## Finding a crystal with a set density among crystals of space group R3

I search 14 crystals of space group R3 for a density of 5.3 g/cm³ ± 0.3 g/cm³, calculating one candidate after another with r2SCAN in VASP 6.6.1.

Below, I list the known mean atomic mass of every candidate.

| candidate | mean atomic mass (u) |
|---|---|
| Sc2Ga3InN6 | 41 |
| SiGe | 50 |
| Ga5InN6 | 46 |
| ScAl2GaS6 | 36 |
| Mg2SiGeO6 | 25 |
| V2IrRuO6 | 49 |
| Si5Ge2SnC4 | 38 |
| Zr3Sn3N8 | 53 |
| Ru4SiGe3 | 81 |
| Y2AlGaO6 | 37 |
| Si7Sn | 39 |
| Li4Ta3NbO12 | 43 |
| CsCdAs3O6 | 51 |
| ZrHf3WMoN6 | 83 |

Earlier results for crystals of space group R3 show that those with a higher mean atomic mass mostly have a higher density. I use this to guide the choice.

The search begins with V2IrRuO6, with a density of 7.9 g/cm³.

The result is above the target. Next is ScAl2GaS6, whose mean atomic mass is lower at 36 u. It gives 3.3 g/cm³.

Since the value falls short, I move to a higher mean atomic mass and choose Li4Ta3NbO12 (43 u). The result is 6.7 g/cm³.

Above the target, so the next candidate should have a lower mean atomic mass. Y2AlGaO6, at 37 u, gives 5.3 g/cm³.

It matches the target of 5.3 g/cm³, and I stop after four runs.